Finding a target maximum zone-centre phonon frequency without LO shift among crystals of the NiAs type

Among 10 crystals of the NiAs type, we look for one that reaches a maximum zone-centre phonon frequency without LO shift of 133 cm⁻¹, within 5 cm⁻¹, calculating each candidate with MACE-MPA-0 in MACE. Earlier calculations give the bulk modulus of each candidate, as the following table lists.

| candidate | bulk modulus (GPa) |
|---|---|
| PtBi | 101 |
| NiPd | 172 |
| CoRu | 250 |
| NiS | 135 |
| WN | 514 |
| PtPb | 81 |
| PtSb | 120 |
| PdSb | 101 |
| FePd | 165 |
| NiSb | 109 |

Among crystals of the NiAs type, a higher bulk modulus mostly goes with a higher maximum zone-centre phonon frequency without LO shift, as earlier results show. The search uses this to choose its candidates. The first candidate, WN, gives 597 cm⁻¹. Since the value is too high, we choose PtPb, with a lower bulk modulus of 81 GPa. The calculation gives 134 cm⁻¹. PtPb reaches 134 cm⁻¹, close enough to 133 cm⁻¹, and so ends the search after two runs.